We look among 11 crystals of space group I4/m that contain oxygen for one whose density is 4.6 g/cm³, to within 0.1 g/cm³. Each candidate is calculated separately with PET-OMat-S in UPET.

The mean atomic mass of every candidate is already known:

```
candidate	mean atomic mass (u)
Sr2TiMoO6	41.5
Na4IrO4	38.7
Ca2HfPbO6	56.2
Sr2TaGaO6	52.2
Ca2VBiO6	43.6
Sr2PdTeO6	50.5
Sr2PtTeO6	59.4
Sr2ZrTiO6	41.0
SnO2	50.2
Sr2NiTeO6	45.8
BaTiO3	46.6
```

Earlier results on crystals of space group I4/m that contain oxygen link the two properties. Where the mean atomic mass is higher, the density is mostly higher as well, and this guides which candidate to try. First candidate: SnO2. Its density comes out at 5.3 g/cm³. Above target. Next is Ca2VBiO6, with a lower mean atomic mass of 43.6 u. Result: 5.4 g/cm³. That is further off, although the mean atomic mass of Ca2VBiO6 pointed the other way. So the mean atomic mass is only a guide. The search continues. Since that is too high, we pick a crystal with a lower mean atomic mass, namely Na4IrO4 at 38.7 u. It gives 4.6 g/cm³. That matches the target of 4.6 g/cm³, so this crystal is the one, found after three runs.